**Tuning the static permittivity of ZnSe (zinc blende) by share of Zn replaced by Be**

The question is which share of Zn replaced by Be brings the static permittivity of ZnSe (zinc blende) to 7.5, within 0.1. Each run uses r2SCAN in the unnamed plane-wave code. Available settings for runs: 0, 25, 50, 75 and 100 %, and none in between.

A first calculation at 25 % yields 9.1. One run cannot tell which way lowers the value. A run at 0 % gives 9.5.

The last step went the wrong way, so 50 %, on the other side, is next. It gives 8.6. Right direction, too short a step. The next run, at 100 %, gives 7.5. The result lies within tolerance, and the search is complete after four runs.